## Searching among crystals that contain sulfur for a crystal with a chosen density

This search looks among 12 crystals that contain sulfur for a density of 5.148 g/cm³ within 0.200 g/cm³. Each candidate is calculated in turn with PBE+D3(BJ) in VASP. For all candidates the mean atomic mass is known in advance, as the table shows.

\begin{tabular}{lrr}
\hline
candidate & structure & mean atomic mass (u) \\
\hline
Ga4Se3S & P3m1 & 68.5 \\
LaS & rock salt & 85.5 \\
La2Bi2S4OF & P-4m2 & 85.9 \\
FeS2 & Pnnm & 40.0 \\
MoS2 & P1 & 53.4 \\
PCS4 & P4/mmm & 28.5 \\
Sn5Se8S2 & Cm & 86.0 \\
RuS2 & CdI2 type & 55.1 \\
PtS2 & R3m & 86.4 \\
WS2 & R-3m & 82.7 \\
CdS & zinc blende & 72.2 \\
MgBe2S4 & P-3m1 & 24.4 \\
\hline
\end{tabular}

Guiding the choice is a rule from earlier results for crystals that contain sulfur: a higher mean atomic mass mostly comes with a higher density. The first candidate is LaS, with a density of 5.777 g/cm³. Since the result is above the target, WS2 is chosen next for its lower mean atomic mass of 82.7 u. Its result is 7.933 g/cm³. The result for WS2 moved away from the target, against the rule of thumb, so mean atomic mass is not all that counts. The search goes on. Since the result is too high, FeS2 is chosen next for its lower mean atomic mass of 40.0 u, and it gives 5.050 g/cm³. Here the result is within the tolerance around the target 5.148 g/cm³, so this is the crystal sought.